## Looking through crystals that contain germanium for a given transverse speed of sound

We search 13 crystals that contain germanium for a transverse speed of sound of 2.502 km/s, within 0.090 km/s, calculating one candidate at a time with r2SCAN in the unnamed plane-wave code.

For each candidate, the mean atomic mass is already known. Here it is:

```
candidate   structure  mean atomic mass (u)
Si3Ge            P2/m                    39
MoSiGe         P4/nmm                    66
Co2SiGe          P2_1                    55
Si5Ge3          P-43m                    45
Li8GeO6        P6_3cm                    15
GeC          wurtzite                    42
Si7Ge4Sn           Cm                    50
Zn2Ge2SbP3         C2                    61
Zr2GeSnO8       I-42m                    42
ZrMnIrGe        F-43m                   103
HfGeO4         I4_1md                    53
Re2SiGe          P2_1                   118
GePb         wurtzite                   140
```

If we look at earlier results for crystals that contain germanium, a higher mean atomic mass mostly comes with a lower transverse speed of sound. We choose the next candidate with that in mind.

First up is HfGeO4. It comes out at 3.690 km/s.

That is too high, so we pick a crystal with a higher mean atomic mass: ZrMnIrGe, at 103 u, which gives 2.742 km/s.

A straight line through the last two results aims at a mean atomic mass near 116 u. So we run Re2SiGe, whose mean atomic mass of 118 u is the closest left, and get 2.528 km/s.

This crystal meets 2.502 km/s, and we need to look no further.